The goal is a film height of 3.171 Å for HfTeSe (single layer), within 0.008 Å. The setting varied is the biaxial strain in its plane. Calculations use PBE in CP2K 2026.2. Runs are possible only at the following settings: 0, +1.2, +2.4 and +4.8 %.

The first run is at 0 %. It gives 3.321 Å. An extreme setting was used first. Its result is too high. This leaves the settings on one side only. The workflow selects +1.2 % from them and obtains 3.284 Å. Fitting a straight line to the last two runs gives an estimate of +4.9 %. The run is made at +4.8 %, the nearest available setting. The result is 3.166 Å. The target of 3.171 Å is reached within the tolerance. The search stops after three runs.

The runs described above are listed below in chronological order.

```
strain (%)  height (Å)
0                3.321
1.2              3.284
4.8              3.166
```